We are given 9 films with (11-20) faces and wish to find one whose electron affinity lies within 0.070 eV of 4.348 eV. The electron affinity is computed for a single candidate at a time, with PBE in VASP 6.6.1. The table below gives the band gap of each candidate, taken from earlier calculations.

| candidate | crystal structure | film | band gap (eV) |
|---|---|---|---|
| Al2Ga2InSb5(11-20) | R3m | 8.9 Å | 0.75 |
| SrCaTeS(11-20) | R3m | 6.6 Å | 1.31 |
| GaIn2Sb2As(11-20) | P3m1 | 9.0 Å | 0.75 |
| YCuTeO(11-20) | P3m1 | 8.0 Å | 1.70 |
| CdHgTeS(11-20) | R3m | 6.7 Å | 0.99 |
| Zn2Hg2SeS3(11-20) | P3m1 | 6.1 Å | 1.62 |
| MnZnTeO(11-20) | P3m1 | 3.9 Å | 0.92 |
| ZnSnN2(11-20) | R3m | 6.8 Å | 0.27 |
| NaBiS2(11-20) | R-3m | 4.1 Å | 2.29 |

In earlier results for films with (11-20) faces, those with a larger band gap have mostly had a smaller electron affinity, so we choose candidates with this in mind.

Take CdHgTeS(11-20) first. Its calculated electron affinity is 4.442 eV. Too high, so a larger band gap is wanted. We take Zn2Hg2SeS3(11-20) (1.62 eV), which yields 4.317 eV. With this result we have found the crystal sought, and the search ends.